At which biaxial strain in the (10-10) plane does Fe3Sn (P6_3/mmc) attain a volume per atom of 13.25 Å³, within 0.01 Å³? PBEsol calculations in the unnamed plane-wave code address this. We considered exclusively the values -0.5, 0, +0.5 and +1 %.

At 0 %, the initial calculation yields 13.19 Å³. Physical reasoning sets the next step: stretching a crystal usually gives it more volume. As the value is too low, the search continues at +0.5 % and obtains 13.25 Å³. Since this matches the target of 13.25 Å³ within the tolerance, no further runs are needed.